The aim is to find the biaxial strain in the (001) plane at which ThB6 (Pm-3m) has a volume per atom of 9.738 Å³, to within 0.030 Å³. Each trial setting is calculated with r2SCAN+SOC using the unnamed code. Runs are available at -1.6, -0.8, 0, +0.8 and +1.6 % and at no other settings.

At +1.6 %, the starting point, the calculation yields 10.198 Å³. The value obtained so far is too high. Since stretching a crystal usually gives it more volume, the next run uses 0 %, which gives 9.903 Å³. Fitting a straight line through the last two runs, we expect the target near -0.89 %. The closest setting available is -0.8 %, and there the result is 9.757 Å³. With this result inside the tolerance, we stop after three runs.